I wanted to find the biaxial strain in the (0001) plane at which the mean nearest-neighbour distance of InAlN2 (P3m1) reaches 1.9809 Å, within 0.0010 Å, using PBE calculations in GPAW 26.7.0. I can only run calculations at the following settings: -1.6, -0.8, 0, +0.8 and +1.6 %.

At 0 %, the first result was 1.9692 Å. At this point the result is too low. I know that stretching a crystal usually moves its atoms apart, so the next setting to try is +1.6 %. It gave 1.9803 Å. The result lies within the tolerance of the target, so no further runs are needed.